# Which of the crystals that contain titanium has the wanted formation energy

Which of these 9 crystals that contain titanium reaches a formation energy of −2.80 eV/atom, to within 0.10 eV/atom? Candidates were calculated one by one, PBEsol in VASP. Known volumes per atom from earlier calculations, per candidate:

| candidate | structure | volume per atom (Å³) |
|---|---|---|
| Sr2TiIrO6 | P4/mmm | 12.00 |
| TiTaCoRu | P4mm | 14.09 |
| SrEuTi2O6 | I-42m | 11.67 |
| TiO | P-62m | 10.10 |
| ScTiO3 | R3m | 11.81 |
| Ti2Al5W | P4/mmm | 15.36 |
| Ti4AlBiC2 | P-6m2 | 14.58 |
| HfTiGe | R3m | 19.21 |
| Ti2P4Se | P-6m2 | 22.11 |

For crystals that contain titanium, previous results show a trend: larger volume per atom, mostly higher formation energy. The choice of candidates follows it.

The calculated formation energy of TiTaCoRu, the first candidate, is −0.39 eV/atom.

The result is too high. TiO, whose volume per atom is 10.10 Å³ and so smaller, gives −2.74 eV/atom.

That is close enough to −2.80 eV/atom to be within the tolerance, so this crystal is the one sought.